## Target Young's modulus of GaAlN2 (R3m) reached through the biaxial strain in the (0001) plane

The aim is a Young's modulus of 284.12 GPa for GaAlN2 (R3m), within 0.50 GPa. The biaxial strain in the (0001) plane required is searched for with PBEsol in Quantum ESPRESSO. No settings other than -1.6, -0.8, 0, +0.8 and +1.6 % were considered in the runs.

Starting at 0 %, a value of 280.39 GPa is obtained. With the value too low and only one run available, the direction is unknown. A second run is therefore made at +1.6 %, giving 272.75 GPa. Linear estimation from the last two results gives about -0.78 %. At -0.8 %, the nearest setting available, 283.28 GPa is obtained. The last step went the right way but not far enough, so -1.6 %, further on, is tried next. It gives 285.56 GPa. The results for the neighbouring settings -1.6 % and -0.8 % bracket the target of 284.12 GPa, and no setting in between is available. Neither is within the tolerance. -0.8 % is closest, with 283.28 GPa. By linear interpolation the target corresponds to about -1.09 %.